For K2PdC2 (P-3m1), the strain along [0001] under uniaxial stress is adjusted until the volume per atom comes to 24.83 Å³, within 0.03 Å³. The volume per atom is calculated with PBE in VASP 6.6.1. Runs are available only at -1.2, 0, +1.2 and +2.4 %.

Run one is at 0 % and gives 24.67 Å³. So far the result is too low. Because stretching a crystal usually gives it more volume, the search moved to +2.4 %. That run gave 25.03 Å³. From a straight line through the last two runs, the target lies at about +1.1 %. At +1.2 %, the nearest setting, the result is 24.85 Å³. This value lies close enough to the target of 24.83 Å³. The search is complete.